Setting the band gap of SnO2 (rutile) by biaxial strain in the (001) plane

For SnO2 (rutile), which biaxial strain in the (001) plane gives a band gap of 0.596 eV within 0.005 eV? Calculations with PBE in VASP answer this. The calculations cover 0, +0.5, +1 and +1.5 %. No other settings are available.

Run 1 at +1.5 % gives 0.527 eV. Too low on the first run, which used an end setting. The remaining settings all lie on one side. Next: +0.5 %. Result: 0.594 eV. That meets the target of 0.596 eV within the tolerance. No further runs are needed.